## Finding the biaxial strain in the (001) plane at which Ti2VWS8 (Cmm2) reaches a target mean nearest-neighbour distance

We determine at what biaxial strain in the (001) plane the mean nearest-neighbour distance of Ti2VWS8 (Cmm2) comes to 2.329 Å within a tolerance of 0.001 Å. The calculations are carried out with PBEsol in VASP. Runs are available at 0, +1.2, +2.4 and +3.6 % and at no other setting.

At 0 %, the starting point of the search, the result is 2.319 Å. As the current result is too low and stretching a crystal usually moves its atoms apart, the search continues on the side this indicates, with +2.4 %. That run gives 2.329 Å. The result therefore agrees with the target of 2.329 Å within the tolerance, and no further runs are needed.